Finding the right strain along [110] under uniaxial stress for the transverse strain of Ag (fcc)

In this part we want to find the strain along [110] under uniaxial stress at which the transverse strain of Ag (fcc) reaches 0.64 %, within 0.10 %. To answer this we ran calculations with PBEsol in VASP. Only the settings -3, -1.5, +1.5 and +3 % were possible for the runs.

We started at +1.5 % and got -0.68 %.
Our current value is too low. From physics we expect that a crystal that is stretched in one direction usually shrinks across it. Following that, we chose -1.5 %, and it gave 0.57 %.
That does it. -1.5 % gives 0.57 %, and we reached the target of 0.64 % in two runs.